Among 12 films that contain niobium, we look for one whose minimum direct gap comes to 2.58 eV, allowing 0.10 eV. The minimum direct gap is obtained with PBEsol in the unnamed plane-wave code, candidate by candidate.

Each candidate has a mean nearest-neighbour distance known from earlier calculations. These values appear in the following table.

| candidate | crystal structure | film | mean nearest-neighbour distance (Å) |
|---|---|---|---|
| Cs2NbCuSe4(100) | Fddd | 5.7 Å | 2.66 |
| NbAlO4(010) | Pbcn | 5.6 Å | 1.80 |
| NbBiO4(110) | Cmc2_1 | 7.6 Å | 1.97 |
| Ba2YNbO6(110) | Fm-3m | 11.9 Å | 2.14 |
| LiNbO3(0001) | R-3 | 14.2 Å | 1.92 |
| Nb2Te3(010) | C2/m | 3.6 Å | 2.66 |
| MgTaNbO6(100) | P-42_1m | 7.1 Å | 1.91 |
| MgNb2S4(100) | Pnnm | 5.7 Å | 2.43 |
| Li2TaNbO6(11-20) | R-3 | 7.7 Å | 1.92 |
| NaNbO3(11-20) | R3c | 11.0 Å | 1.97 |
| NbVO5(010) | Cm | 9.2 Å | 1.74 |
| Li2NbBiO6(11-20) | R-3 | 5.2 Å | 1.94 |

Within films that contain niobium, earlier results show the minimum direct gap mostly falling as the mean nearest-neighbour distance rises, so that a larger mean nearest-neighbour distance points to a smaller minimum direct gap. This guides the selection.

For Nb2Te3(010), the first candidate, the calculation gives 0.22 eV. Being too low, the value points to a smaller mean nearest-neighbour distance. Accordingly, Ba2YNbO6(110) (2.14 Å) is calculated next, giving 2.65 eV. Here the target of 2.58 eV is met, and the crystal in question has been found after two runs.